Below, the thickness of a film with (11-20) faces is varied for Cd2PI (P3m1) until its band gap lies within 0.1 eV of 2.3 eV. The calculations were done in Quantum ESPRESSO with PBEsol. Results can be looked up for the settings 4.3, 6.5, 8.7 and 10.9 Å, but not for any intermediate setting.

A first calculation at 8.7 Å yields 1.3 eV.
That is too low, and one run alone does not show which way to go, so a second run is made at 10.9 Å. It gives 1.0 eV.
The change went the wrong way, so we reverse and run at 6.5 Å, which yields 1.5 eV.
The value moved toward the target, though not far enough. A run further on, at 4.3 Å, gives 2.3 eV.
With 2.3 eV at 4.3 Å, the target of 2.3 eV is met, after four runs.

The following table gathers the runs discussed above and keeps the order in which they were made.

<table>
<tr><th>thickness (Å)</th><th>band gap (eV)</th></tr>
<tr><td>8.7</td><td>1.3</td></tr>
<tr><td>10.9</td><td>1.0</td></tr>
<tr><td>6.5</td><td>1.5</td></tr>
<tr><td>4.3</td><td>2.3</td></tr>
</table>